# Adjusting the biaxial strain in the (001) plane to obtain a chosen density for Ti3WO8 (C2/m)

At which biaxial strain in the (001) plane does the density of Ti3WO8 (C2/m) come to 5.785 g/cm³, within 0.006 g/cm³? This is determined here by calculations with r2SCAN, carried out in VASP 6.6.1. Only the settings -1, 0, +1 and +2 % were available for the runs.

The search begins at 0 %, with a result of 5.863 g/cm³. At this point the result is too high. It is known that stretching a crystal usually lowers its density. This points the search toward +1 %, where the value is 5.825 g/cm³. A linear estimate from the last two results places the target near +2.1 %, so the next run is at +2 %, the closest available setting. It yields 5.787 g/cm³. This meets the target of 5.785 g/cm³ within the tolerance, so the search stops after three runs.